The question is which biaxial strain in its plane gives TiS2 (single layer) a minimum optical phonon frequency of 182 cm⁻¹, within 1 cm⁻¹. Runs at several settings with GFN1-xTB in tblite 0.8.0 answer it. For reference, the available settings are 0, +1, +2 and +3 %, and no others.

Starting at +1 %, the calculation gives 188 cm⁻¹. This is too high. One run does not show which way to go, so a second run is made at 0 %. It gives 194 cm⁻¹.

From the last two runs, a linear estimate gives roughly +2.0 %. The next run is at +2 %, the nearest available setting, with a result of 182 cm⁻¹. With this, the target of 182 cm⁻¹ is reached within the tolerance, and no further runs are needed.

For reference, the runs above are collected below in the order they were made.

\begin{tabular}{lr}
\hline
strain (\%) & min. optical phonon at Γ (cm⁻¹) \\
\hline
1 & 188 \\
0 & 194 \\
2 & 182 \\
\hline
\end{tabular}